## A search over crystals of space group Cm for a chosen band gap

In this exercise we look among 10 crystals of space group Cm for one with a band gap of 3.525 eV, within 0.100 eV. The band gap is calculated for one candidate at a time with WC in SIESTA. The crystal structures used here had been relaxed beforehand with PBEsol.

To guide the choice, the table below lists the mean atomic mass of each candidate, which is already known.

<table>
<tr><th>candidate</th><th>mean atomic mass (u)</th></tr>
<tr><td>Mg2GeSnO6</td><td>34</td></tr>
<tr><td>CdGe2SnP4</td><td>63</td></tr>
<tr><td>Sc3AlGaBN6</td><td>27</td></tr>
<tr><td>Sc2SiGeO7</td><td>28</td></tr>
<tr><td>Al3InO6</td><td>29</td></tr>
<tr><td>Ti3W3C5</td><td>69</td></tr>
<tr><td>Zr8C3N5</td><td>52</td></tr>
<tr><td>Si2Sn</td><td>58</td></tr>
<tr><td>GaAlAs2</td><td>62</td></tr>
<tr><td>Al2SiGeO7</td><td>24</td></tr>
</table>

For crystals of space group Cm, earlier results suggest that a higher mean atomic mass mostly goes with a smaller band gap. This trend helps us decide which candidate to try next. As a first candidate we take Ti3W3C5, which gives 0.000 eV. Since we are below the target, the next candidate should have a lower mean atomic mass. We choose Al3InO6, whose mean atomic mass is 29 u, and get 3.064 eV. Because the value is below the target, we look for a lower mean atomic mass and take Al2SiGeO7 (24 u). Its result is 3.534 eV. With this result the search is over, because this crystal is the one being sought.